# Li2HCl (R-3m): the thickness of a film with (11-20) faces needed for a target minimum direct gap

At which thickness of a film with (11-20) faces does the minimum direct gap of Li2HCl (R-3m) reach 4.374 eV, within 0.020 eV? r2SCAN calculations in GPAW answer this. Calculations are available only at 5, 8.3, 11.6 and 15 Å.

A first calculation at 8.3 Å returns 4.129 eV. The value lies below the target. With one point the direction is unknown, so a second run follows at 5 Å, giving 3.955 eV.

The direction was wrong. At 15 Å, on the other side, the value is 4.380 eV. This matches the target within the tolerance. The search ends here, after three runs.